Tuning the density of Sn2TeSe (P4/mmm) by biaxial strain in the (100) plane

At which biaxial strain in the (100) plane does the density of Sn2TeSe (P4/mmm) come to 5.93 g/cm³, within 0.01 g/cm³? We answer this with calculations using MACE-MPA-0 in MACE. Only the settings 0, +0.75, +1.5 and +2.25 % were available for the calculations.

The search begins at +0.75 %, with a result of 6.04 g/cm³. The value so far is too high. Since stretching a crystal usually lowers its density, the next setting should lie on the side that corrects this, so we try +2.25 %, which gives 5.93 g/cm³. That is close enough to the target of 5.93 g/cm³, and the search stops after two runs.